## A survey of crystals that contain carbon for a chosen density

Calculations with PBEsol in GPAW 26.7.0 are used to identify which of 9 crystals that contain carbon reaches a density of 8.04 g/cm³, within 0.40 g/cm³, by taking the candidates one at a time. Each candidate's mean atomic mass, known beforehand, appears in the table that follows.

```
candidate    structure  mean atomic mass (u)
Mn3GeC           Pm-3m                  49.9
ScHf2C3          P-3m1                  73.0
CaCN2             R-3m                  20.0
CO2             P6_422                  14.7
WMo2C3           P-6m2                  68.6
CrW2CN2           Amm2                  76.6
Nb6C5             C2/m                  56.1
KC         zinc blende                  25.6
Zr3CN2            C2/m                  52.3
```

The choice of candidates is guided by what earlier results show for crystals that contain carbon, namely that those with a higher mean atomic mass mostly have a higher density.

1. For the first candidate, CrW2CN2, the density is found to be 13.44 g/cm³.
2. Since the value lies above the target, we turn to a crystal with a lower mean atomic mass, namely Zr3CN2 with 52.3 u, and obtain 7.20 g/cm³.
3. A straight line through the last two results puts the target at a mean atomic mass of about 55.6 u. Of the candidates left, Nb6C5 comes nearest, at 56.1 u, and it gives 7.84 g/cm³.

Because this result meets the target of 8.04 g/cm³ within the tolerance, this crystal is the one the search was after.